The question here concerns C (diamond): for what pressure is its longitudinal speed of sound equal to 18.25 km/s, within 0.02 km/s? I address it with PBEsol, as implemented in Quantum ESPRESSO. The available data are limited to the settings 0, 4, 8 and 12 GPa.

The run at 12 GPa, with which I began, gives 18.36 km/s. I began at one end of the range of settings, and the result there was too high. All remaining candidates lie on the opposite side, so the second run uses 4 GPa. It gives 18.14 km/s. On a linear estimate from the last two runs, the target lies at about 8.0 GPa. The next run was therefore at 8 GPa, which is as close as the settings allow, and it gives 18.26 km/s. This meets the target of 18.25 km/s: at 8 GPa, the value is 18.26 km/s. The search took three runs.